Density of GaAlAs2 (Cm) as a function of biaxial strain in the (001) plane

To locate the biaxial strain in the (001) plane that brings the density of GaAlAs2 (Cm) to 4.43 g/cm³ (tolerance 0.01 g/cm³), we carried out a series of r2SCAN calculations with VASP 6.6.1. Calculations are available only at the following settings: -1, 0, +1 and +2 %.

The first run, at +2 %, gives 4.37 g/cm³. It is known that stretching a crystal usually lowers its density. As the value so far was too low, the search moved to +1 %, where the result was 4.43 g/cm³. This lies within the tolerance of the target value, and the search therefore stops here.